It is to be determined which of 14 crystals of space group F-43m reaches a mean nearest-neighbour distance of 2.695 Å, with a tolerance of 0.030 Å. The calculations are run one candidate at a time in MACE 0.3.16, with MACE-MPA-0.

The candidates are listed with their known mean atomic mass.

```
candidate    mean atomic mass (u)
Li2InNi                     46.85
MnNiPtGe                    95.34
CuAuPtSn                   143.58
MnAlFeCo                    49.17
In5CuO8                     54.69
SrCaScReO6                  45.49
ScGaAgPt                   104.41
CoAg2Sn                     98.35
Li5BiO                      37.10
BaSO4                       38.90
BaSrInBiSe6                102.26
TaPd5                      118.84
Ni2AgSn                     85.99
GaMo4Se8                    83.48
```

The candidates were chosen with the help of a trend seen in earlier results for crystals of space group F-43m: where the mean atomic mass is higher, the mean nearest-neighbour distance is mostly larger as well.

A first calculation for GaMo4Se8 yields 2.468 Å. With the result below the target, ScGaAgPt is calculated next, as its mean atomic mass of 104.41 u is higher. This yields 2.811 Å. Fitting a straight line to the last two results gives a mean atomic mass of about 97.33 u. So CoAg2Sn is next, at 98.35 u. Its result is 2.799 Å. Too high a value is found, so the search moves to a lower mean atomic mass. For Ni2AgSn, with 85.99 u, 2.694 Å is obtained. This crystal matches the target of 2.695 Å within the tolerance and is taken as the result of the search.